Biaxial strain in the (001) plane needed to reach a target volume per atom in BaSe (rock salt)

The task is to find the biaxial strain in the (001) plane at which BaSe (rock salt) has a volume per atom of 37.8 Å³, to within 0.1 Å³. The calculations use PBE in VASP 6.6.1. Keep in mind that runs exist only for 0, +0.8, +1.6 and +2.4 %, so the answer must be one of these settings.

A first calculation at 0 % yields 36.9 Å³. Because stretching a crystal usually gives it more volume, a result that is too low tells us which side to search on. The next run uses +0.8 % and gives 37.4 Å³.

The last two results, joined by a straight line, reach the target at about +1.44 %. Taking the nearest available setting, +1.6 %, gives 37.9 Å³. This is within the tolerance, so the search ends here.